# Adjusting the biaxial strain in the (0001) plane to reach a target c-axis lattice thermal conductivity at 300 K in CdSe (wurtzite)

Here we search for the biaxial strain in the (0001) plane that gives CdSe (wurtzite) a c-axis lattice thermal conductivity at 300 K of 7.6 W/(m K), to within 0.1 W/(m K). The calculations are done with PBEsol, using Quantum ESPRESSO 7.5. Only the following settings are open to us for calculations: -3, -2, -1 and 0 %. Any answer must come from one of these.

The first run, at 0 %, gives 7.9 W/(m K).

A value that is too high at an extreme setting narrows the search a good deal: only the settings on one side are left. Following this, we move on to -2 %. The calculation gives 7.6 W/(m K). We have reached 7.6 W/(m K) within the tolerance, and the search ends here.